Ga5InN6 (Cm): the share of Ga replaced by Al that gives a chosen lattice parameter b

For Ga5InN6 (Cm), the share of Ga replaced by Al is sought at which the lattice parameter b equals 3.231 Å to within 0.003 Å. The runs use PBEsol in the unnamed code. Calculations can be done at 0, 20, 60, 80 and 100 % and at no other setting.

The first value, obtained at 100 %, is 3.169 Å. A value that is too low at the outermost setting leaves a single direction open. The search therefore continues with 80 % and obtains 3.180 Å. The last step went the right way but not far enough, so the next run is at 20 %, further on. It gives 3.221 Å. A straight line through the two latest results crosses the target near 5 %. The closest available setting is 0 %, and it yields 3.233 Å. With this value the target of 3.231 Å is met, and no further run is needed.